The shear strain between [11-20] and [1-100] at which W2Mo2Te3Se5 (P3m1) reaches a target mean nearest-neighbour distance

Using PBE+D3(BJ) in VASP 6.6.1, we determine the shear strain between [11-20] and [1-100] at which W2Mo2Te3Se5 (P3m1) attains a mean nearest-neighbour distance of 2.571 Å, to within 0.001 Å. We compute this quantity only at 0, +1.2, +2.4 and +3.6 %.

The search begins at 0 %, which yields 2.583 Å. Because the first run sits at an extreme setting and its value exceeds the target, every remaining candidate lies on one side. The next run uses +2.4 % and yields 2.575 Å. A linear estimate from the last two runs puts the target near +3.6 %, so we run at +3.6 %, the closest available setting, and obtain 2.571 Å. With this value inside the tolerance around the target of 2.571 Å, the search concludes.